Search over strain along [100] under uniaxial stress for a target Fermi velocity of CoCu3 (Cmmm)

At which strain along [100] under uniaxial stress does the Fermi velocity of CoCu3 (Cmmm) reach 3.504 ×10⁵ m/s, within 0.004 ×10⁵ m/s? BLYP calculations in SIESTA 5.4.2 are used to find out. The calculations start from structures that had already been relaxed with PBEsol. Calculations are available only at 0, +1, +2 and +3 %.

The first run, at +3 %, gives 3.420 ×10⁵ m/s. At the end of the range, the first run fell short of the target. That leaves the settings on one side only. With +1 %, the result is 3.495 ×10⁵ m/s.

The last step went the right way but not far enough. Going further, to 0 %, gives 3.504 ×10⁵ m/s. With the result this close to 3.504 ×10⁵ m/s, within the tolerance, no further runs are needed. The search took three runs.